## Finding a target elastic constant C33 for La2SO2 (P-3m1) by varying the pressure

Here we search for the pressure that gives La2SO2 (P-3m1) an elastic constant C33 of 230.1 GPa, with a tolerance of 3.0 GPa, by running PBEsol calculations in VASP. Runs are available at 0, 4, 8 and 16 GPa and at no other settings.

The first run, at 0 GPa, gives 166.3 GPa. The value from the first run, made at the end of the range, is too low. The remaining settings all lie on one side, so 4 GPa comes next. It yields 183.6 GPa. A linear estimate from the last two runs points to about 14.8 GPa. The nearest setting available is 16 GPa, and there the result is 230.1 GPa. This lies within the tolerance, so we are done.

The runs described so far are summarised below, in the order in which they were done.

| pressure (GPa) | C33 (GPa) |
|---|---|
| 0 | 166.3 |
| 4 | 183.6 |
| 16 | 230.1 |